For Si3SnO8 (C2/m), which biaxial strain in the (010) plane gives a band gap of 3.56 eV, within 0.02 eV? We answer this with calculations in GPAW, using PBEsol+D3(BJ). All structures had first been relaxed with PBEsol, and the calculations were then done on them. Runs are possible at -2, -1, 0, +1 and +2 % and at no other settings.

The search starts at 0 %. The result there is 3.34 eV. This is below the target. With only one result, the direction is not yet known, so a second run at -2 % is needed. It yields 3.57 eV. That meets the target: at -2 % the result is 3.57 eV, found after two runs. If we interpolate between the runs, the value of exactly 3.56 eV corresponds to about -1.91 %.